**Crystals that contain zinc: picking one by its Young's modulus**

Which of these 11 crystals that contain zinc has a Young's modulus of 74.4 GPa, within 3.0 GPa? We find out by running MACE-MPA-0 in MACE on one candidate at a time. Earlier calculations already give the volume per atom of each candidate, so we list them here.

| candidate | volume per atom (Å³) |
|---|---|
| Mg2Zn3CdO6 (Pm) | 10.58 |
| MgZn5O6 (R3) | 12.36 |
| Mg5ZnS6 (Cmmm) | 17.56 |
| MgZn4S5 (Imm2) | 20.78 |
| Mg6ZnCdS8 (P-1) | 18.05 |
| MgZnHg2Se4 (Pmm2) | 28.12 |
| Th2Zn17 (R-3m) | 16.57 |
| Mg2Zn3Se4S (R3m) | 24.37 |
| Hf2ZnPd (P4/mmm) | 18.20 |
| Zn8Se3S5 (P3m1) | 21.52 |
| TiZn (CsCl type) | 15.46 |

If we look at earlier results for crystals that contain zinc, a larger volume per atom mostly comes with a lower Young's modulus. We choose the next candidate with that in mind.

1. The first candidate is MgZn5O6, which gives 110.6 GPa.
2. The result is above the target, so we go for a larger volume per atom. With Mg6ZnCdS8, at 18.05 Å³, we get 101.3 GPa.
3. That lands too high. We choose Zn8Se3S5, which has a larger volume per atom of 21.52 Å³, and get 75.8 GPa.

This crystal fits 74.4 GPa, and the search ends here after three runs.